We search 11 crystals of four elements for one with a band gap of 4.20 eV (to within 0.20 eV), calculating candidates one by one with HSE06 in VASP 6.6.1. The geometries used here come from earlier relaxations with PBE.

Each candidate's mean atomic mass is already available, as shown below.

```
candidate           mean atomic mass (u)
ZrAl2PbSe6 (I-42m)                  82.6
BaCaTi2O6 (Amm2)                    36.9
B6Sb3As2P (P31m)                    50.9
Sc2HfPbO6 (Pmn2_1)                  57.2
BaSrZr2Te6 (P-6m2)                 117.3
MgTa2SnO8 (Amm2)                    52.7
Cs2Ag2I3Cl3 (Fmm2)                  96.9
Bi2Sb2Te3Se3 (Cm)                  128.1
AlGaIn2N4 (Pm)                      47.8
Al2GaInO6 (Cm)                      33.5
Cs2ScAgCl6 (Fm-3m)                  63.1
```

In earlier results for crystals of four elements, candidates with a higher mean atomic mass were mostly those with a smaller band gap. This informs which one we try next.

1. The first result, for BaSrZr2Te6, is 0.00 eV.
2. Since the value falls short, we try AlGaIn2N4, whose mean atomic mass is lower at 47.8 u. It gives 1.90 eV.
3. The value is too low, and Al2GaInO6, having a lower mean atomic mass of 33.5 u, is therefore examined. It gives 4.27 eV.

This crystal fits the search, and no further candidates need to be checked.